Which of the crystals that contain aluminium has the wanted formation energy

The candidates are 15 crystals that contain aluminium. The goal is a formation energy of -0.218 eV/atom, within 0.040 eV/atom. We calculate the formation energy of one candidate after another, with r2SCAN in VASP. The table below gives the known mean atomic mass of each candidate.

```
candidate,structure,mean atomic mass (u)
AlNi2,I4/mmm,48
Al4CSN2,I-42m,23
Al2In5Sb2As5,R3m,89
AlInAsP,P3m1,62
AlRh3,P6_3/mmc,84
AlGa2Sb3,Cm,89
AlIn3AsN3,Pm,61
Al3SbAsP,Imm2,51
Sc5Al2As7,C2/m,57
Al2GaInSbAs3,Cm,73
Al3GaSb3P,R3m,68
AlGa2InSb4,P1,96
Al3B3AsN5,Amm2,22
YSc2AlO6,R32,30
Al3Cu4Ag3,P3m1,66
```

Earlier results for crystals that contain aluminium help here. In these, the formation energy is mostly higher when the mean atomic mass is higher.

AlRh3 is calculated first. Its formation energy is -0.503 eV/atom. The result is below the target. We pick a crystal with a higher mean atomic mass. This is Al2In5Sb2As5, at 89 u. It gives -0.359 eV/atom. Linear estimate for the mean atomic mass: about 94 u. Nearest remaining candidate: AlGa2InSb4, with 96 u. Result: -0.227 eV/atom. This crystal matches the target. The search ends.